We now seek, among 10 crystals of two elements, a crystal with a Debye temperature of 292 K, allowing 10 K. The Debye temperature is obtained with PBE in GPAW for one candidate after another. What we know in advance is the mean atomic mass of each candidate, shown in the table below.

| candidate | mean atomic mass (u) |
|---|---|
| VRu (CsCl type) | 76 |
| Mg7Ta (Fm-3m) | 44 |
| ZrIr3 (Cu3Au type) | 167 |
| FeSe (NiAs type) | 67 |
| FePt3 (Cu3Au type) | 160 |
| In2Pt (antifluorite) | 142 |
| PdPt3 (Cu3Au type) | 173 |
| HfBe5 (P6/mmm) | 37 |
| AlNi (R-3m) | 43 |
| Al3Co (Cu3Au type) | 35 |

The choice is guided by what earlier results show for crystals of two elements: a higher mean atomic mass usually comes with a lower Debye temperature. The first candidate is Mg7Ta, whose Debye temperature comes out as 351 K. To bring the value down, we move to a higher mean atomic mass and take FeSe, at 67 u. The calculation gives 298 K. The result meets the target of 292 K within the tolerance, and this crystal is the one sought.